# Screening crystals with the fluorite structure for a target minimum optical phonon frequency

I search 11 crystals with the fluorite structure for a minimum optical phonon frequency of 83.8 cm⁻¹, within 6.0 cm⁻¹, calculating each candidate in turn with PBE in Quantum ESPRESSO.

Earlier calculations provide the bulk modulus for all candidates, as follows.

```
candidate	bulk modulus (GPa)
HgF2	86
SrCl2	34
BaF2	54
BaI2	19
CaF2	78
LiGa2	35
BaBr2	24
NiSi2	145
CdF2	94
SrBr2	28
PbCl2	37
```

Earlier results for crystals with the fluorite structure show that those with a higher bulk modulus mostly have a higher minimum optical phonon frequency. I use this to choose the next candidate.

My first run is for SrBr2, and the result is 95.1 cm⁻¹.

That is too high, so I take a crystal with a lower bulk modulus next: BaBr2, whose bulk modulus is 24 GPa. It gives 86.1 cm⁻¹.

With this crystal the search is complete after two runs.